For HfTaSn2S8 (single layer), we searched for the biaxial strain in its plane that brings the film height to 3.02 Å, allowing a deviation of 0.01 Å, using LDA as implemented in SIESTA. Runs are available at -1.5, -0.75, 0, +0.75 and +1.5 % and at no other settings.

A first run at 0 % returns 3.04 Å. The value lies above the target. With only one point we cannot tell the direction, so we tried -0.75 % next and obtained 3.06 Å. Following a straight line through the two most recent runs, we expect the target around +0.75 %. At +0.75 %, the nearest available setting, we obtain 3.02 Å. The result falls within the tolerance, so this setting is the one we keep.